Calculations with vdW-DF2 in SIESTA were made for one candidate after another, to find among 11 crystals that contain phosphorus one with a minimum direct gap of 1.20 eV within 0.06 eV. The crystal structures had been relaxed beforehand with PBE. The mean atomic mass was already known for every candidate, as listed below.

| candidate | mean atomic mass (u) |
|---|---|
| Al5As3P2 (R3m) | 42 |
| Al2GaBP4 (Pm) | 32 |
| Al3InSbAs2P (Amm2) | 62 |
| Al3BSbAs2P (Amm2) | 49 |
| SrZnPF (P4/nmm) | 51 |
| AlGaIn2P4 (R3m) | 56 |
| Ga5As2P3 (R3m) | 59 |
| Zn3P2O8 (C2/c) | 30 |
| B2PN (R3m) | 17 |
| Al3GaSbAs2P (Amm2) | 57 |
| LiPS3 (C2/m) | 27 |

The choice of candidates followed earlier results for crystals that contain phosphorus, in which a higher mean atomic mass mostly came with a smaller minimum direct gap.

The first candidate was Ga5As2P3, with a minimum direct gap of 0.68 eV. A result that low called for a lower mean atomic mass. The next candidate, SrZnPF, with a mean atomic mass of 51 u, gave 0.90 eV. A straight line through the last two results put the target at a mean atomic mass of about 40 u. Of the remaining candidates, Al5As3P2 (42 u) came nearest and gave 2.24 eV. A linear estimate through the last two results suggested a mean atomic mass near 49 u. The nearest remaining candidate, Al3BSbAs2P at 49 u, yielded 1.19 eV. The result matched the target of 1.20 eV within the tolerance, so this crystal was the one sought.